## Finding the biaxial strain in the (001) plane that gives TiAlAs (Fdd2) a target density

At which biaxial strain in the (001) plane does the density of TiAlAs (Fdd2) reach 4.888 g/cm³, within 0.020 g/cm³? We answer this with PBE calculations in GPAW. We can only run the calculation at the following settings: 0, +1.2, +2.4 and +3.6 %.

We start at 0 % and obtain 5.184 g/cm³. The value so far is too high. Since stretching a crystal usually lowers its density, the next run uses +2.4 %, which gives 4.976 g/cm³. The linear estimate from the two latest results is about +3.4 %. The closest setting to that is +3.6 %, which gives 4.877 g/cm³. This matches the target of 4.888 g/cm³ within the tolerance, so the search stops after three runs.